Matching a required shear modulus within a set of crystals of space group I-42m

Which of 12 crystals of space group I-42m reaches a shear modulus of 102.2 GPa within 3.0 GPa? I address this with PBE calculations in the unnamed code, one candidate after another. For each candidate, earlier calculations provide the volume per atom, which I list below.

| candidate | volume per atom (Å³) |
|---|---|
| Na3BiO4 | 17.64 |
| Be3CoO4 | 8.12 |
| Zr2GeSnO8 | 11.25 |
| Be3CdO4 | 8.95 |
| MgBe3O4 | 8.13 |
| Be3HgO4 | 9.21 |
| NiPb3P4 | 26.14 |
| ZnBe3O4 | 8.14 |
| GaCd2CuS4 | 22.41 |
| CaBe3O4 | 8.93 |
| CdAg2GeSe4 | 27.29 |
| Li2CdGeSe4 | 25.20 |

In earlier results for crystals of space group I-42m, candidates with a larger volume per atom mostly showed a lower shear modulus. I choose the next candidate accordingly.

For the first candidate, Zr2GeSnO8, the calculation gives 60.6 GPa.

Too low. A crystal with a smaller volume per atom comes next, namely Be3CoO4 at 8.12 Å³, which gives 100.4 GPa.

This crystal matches the target of 102.2 GPa within the tolerance, so it is the one I was looking for. The search took two runs.